Among 13 crystals that contain titanium, one with a formation energy of -2.96 eV/atom (tolerance 0.10 eV/atom) is sought. Each candidate is calculated separately, PBEsol in VASP.

From earlier calculations, the mean nearest-neighbour distance of each candidate is known:

```
candidate     structure  mean nearest-neighbour distance (Å)
TiNbAl3Co3         R-3m                               2.6244
Ti3Pd5           P4/mmm                               2.6433
TiNbVN3            Imm2                               2.0774
TiIr2W           P4/mmm                               2.7254
ZrHf2TiNb2N6         C2                               2.1740
TiVO4              Pmmm                               1.9151
Ti2SnPb3O9         Cmmm                               2.0908
TiNbCN              R3m                               2.1462
ZrTi3Si3Ge           Pm                               2.5209
TiSnO4           I4_1md                               1.9665
Ti3Rh2Mo         P4/mmm                               2.6466
TiSiO4               Cc                               1.6553
BaEuTi2O6        P4/mmm                               2.1112
```

Among crystals that contain titanium, a larger mean nearest-neighbour distance has mostly gone with a higher formation energy in earlier results. The search uses this to pick candidates.

The search starts at TiNbAl3Co3, which gives a formation energy of -0.27 eV/atom.

Above target. Next is TiSiO4, with a smaller mean nearest-neighbour distance of 1.6553 Å: -2.96 eV/atom.

This crystal is the one that was looked for, and the search ends.